### Mean nearest-neighbour distance of Rh2O3 (R-3c) as a function of biaxial strain in the (0001) plane

This run series determines the biaxial strain in the (0001) plane at which the mean nearest-neighbour distance of Rh2O3 (R-3c) reaches 2.0319 Å, within 0.0010 Å. Each run is an r2SCAN calculation in the unnamed code. Runs are possible only at the following settings: -0.8, 0, +0.8 and +1.6 %.

The starting setting is 0 %. The calculated value there is 2.0347 Å. The value so far is too high. Since stretching a crystal usually moves its atoms apart, the next setting is taken from the side this points to. That setting is -0.8 %. It gives 2.0283 Å. Between -0.8 % and 0 % there is no further setting to try. The target of 2.0319 Å falls between their two results, but both miss the tolerance. The best available setting is 0 %, which gives 2.0347 Å. A linear estimate puts the target at roughly -0.35 %.